The task is to find, among 14 crystals that contain zirconium, a crystal with a volume per atom of 14.08 Å³, within 0.40 Å³. Each candidate is calculated in turn with PBEsol in VASP 6.6.1. The candidates and their mean atomic mass, which is known in advance, are as follows.

```
candidate,structure,mean atomic mass (u)
ZrHfZn6,I4mm,82.75
NaZr2BiO6,Pmm2,51.04
ZrV4N5,R-3m,36.50
ZrTiPb2O6,Amm2,64.95
Zr2NbGeO8,P-4m2,39.66
Ba3Zr2NbO9,P4/mmm,55.42
Zr3C2N,P-3m1,51.95
ZrTeO,I-4m2,78.27
ZrHfTeSeS2,C2,90.07
Zr2Al2O7,C2/m,31.67
Zr2HfNbN4,I-4m2,63.73
ZrCuSiAs,P4/nmm,64.44
ZrTi3S2O6,C2/m,32.91
Zr2TiTaSi8,P2,53.00
```

In earlier results for crystals that contain zirconium, mean atomic mass and volume per atom mostly rise together: a higher mean atomic mass tends to mean a larger volume per atom.

The first candidate is ZrTi3S2O6, with a volume per atom of 12.71 Å³. That is too low, so the next candidate should have a higher mean atomic mass: Zr2NbGeO8, with 39.66 u. It gives 10.79 Å³. With Zr2NbGeO8, the result went the wrong way, so the mean atomic mass clearly is not the whole story. We keep searching. We need to go up, so we try a higher mean atomic mass: NaZr2BiO6 at 51.04 u, which gives 14.12 Å³. This is close enough, so the search ends with this crystal after three runs.